Runs in SIESTA with PBEsol are used to find the biaxial strain in the (001) plane at which the maximum zone-centre phonon frequency without LO shift of TiSi (rock salt) comes to 425.48 cm⁻¹, to within 1.00 cm⁻¹. The choice is restricted to -1.5, -1, -0.5 and 0 %.

A first run is made at 0 %. It gives 408.62 cm⁻¹. -0.5 % comes next and gives 418.15 cm⁻¹. The opening run, made at the end of the range, came out too low, which left only one direction to search. The last two runs, joined by a straight line, point to about -0.88 %. The run is made at -1 %, the nearest setting, and gives 425.61 cm⁻¹. That is within the tolerance, so the search ends here.

Each run is listed below in the order it was done.

```
strain (%)  max. phonon at Γ, no LO shift (cm⁻¹)
0                                         408.62
-0.5                                      418.15
-1                                        425.61
```